Which of 8 crystals of space group Cmmm has a maximum atomic spin moment of 1.50 μB, within 0.06 μB? The maximum atomic spin moment is calculated with AM05 in VASP 6.6.1, one candidate at a time. The crystal structures were relaxed beforehand with PBEsol. The density of states near the Fermi level of every candidate is known from previous calculations. Here they are.

```
candidate  DOS within 0.2 eV of the Fermi level (states/eV per atom)
TaMn3Zn4                                                         0.7
MnFe3                                                            1.1
MnFePdPt                                                         1.0
NbVO4                                                            0.6
MnFeNiPt                                                         1.3
Fe3Co4Pt                                                         0.7
Mn2AlB2                                                          0.6
FeCo                                                             1.0
```

Earlier results for crystals of space group Cmmm show a pattern. Those with a higher density of states near the Fermi level mostly have a larger maximum atomic spin moment. That helps steer the search. The first calculation is for FeCo. It yields 2.55 μB. That is too high, so the next candidate should have a lower density of states near the Fermi level. The choice is TaMn3Zn4, whose density of states near the Fermi level is 0.7 states/eV per atom. It gives 2.96 μB. The guide misleads here. The result for TaMn3Zn4 moved away from the target, showing that the density of states near the Fermi level is not everything. We keep going. Since the value is above the target, the search moves to a lower density of states near the Fermi level. NbVO4, at 0.6 states/eV per atom, yields 1.52 μB. It lies within the tolerance, so this is the crystal that was sought. The search took three runs.